## Which thickness of a film with (11-20) faces gives NbN (NiAs type) the density of states near the Fermi level we want

Take NbN (NiAs type). Which thickness of a film with (11-20) faces gives it a density of states near the Fermi level of 0.669 states/eV per atom, to within 0.020 states/eV per atom? We'll find out by running PBE in the unnamed code. We can't pick any setting we like. We can run at 4.5, 6, 7.5 and 8.9 Å, and only there.

First run: 7.5 Å. Result: 0.515 states/eV per atom.

We're below the target. Which way to move? One run can't say. So we try 6 Å, and get 0.677 states/eV per atom.

That is close enough to 0.669 states/eV per atom. The search is done after two runs.